For Si6GeC (Pm), we search for the biaxial strain in the (001) plane that yields a volume per atom of 17.26 Å³, allowing a deviation of 0.04 Å³. Each trial is a calculation with SevenNet-l3i5 in SevenNet. Runs can be made at -4.5, -3, -1.5 and 0 %, but not at values in between or beyond these.

We begin at 0 %, where the calculation yields 18.09 Å³. The result up to this point is too high. It is known that stretching a crystal usually gives it more volume, so the setting has to be shifted accordingly, and with −1.5 % the calculation gives 17.79 Å³. If the last two results are joined by a straight line, the target falls at about −4.1 %. The closest setting on offer is −4.5 %, which gives 17.24 Å³. That is within the tolerance around the target of 17.26 Å³, which brings the search to an end.